This search concerns Nb3Mo3C4 (P4mm) and its strain normal to the plane. The target is 1.42 %, with a tolerance of 0.10 %. The setting to vary is the biaxial strain in the (001) plane, and the runs use MACE-MPA-0 in MACE. The available settings are limited to -1.6, -0.8, +0.8 and +1.6 %.

We begin with a run at -0.8 %. This gives 0.72 %.

At this point the value is too low. The relevant fact is that a crystal that is stretched in a plane usually gets thinner across it. This points to -1.6 % as the next setting. The run gives 1.48 %.

This value is close enough to 1.42 %. The search ends after two runs.

Exactly 1.42 % would lie at about -1.537 %. This follows from interpolating between the runs.